At what share of Rb replaced by Cs does the lattice parameter a of RbH (rock salt) reach 5.99 Å, to within 0.02 Å? We answer this with calculations using PBE+D3 in VASP. The choice is restricted to 0, 25, 50, 75 and 100 %, since these are the only settings at which a run can be made.

Starting at 50 %, we find 6.20 Å. We are above the target, and one run cannot show the way. A second run, at 25 %, gives 6.10 Å. The last step went the right way but not far enough, so we go on to 0 %. This gives 5.98 Å. The search is finished, since this value is close enough to 5.99 Å. It took three runs. Between the runs, interpolation gives about 2.1 % as the setting for exactly 5.99 Å.

For reference, every run from the steps above is collected in the following table, in the order in which it was made.

| share replaced (%) | a (Å) |
|---|---|
| 50 | 6.20 |
| 25 | 6.10 |
| 0 | 5.98 |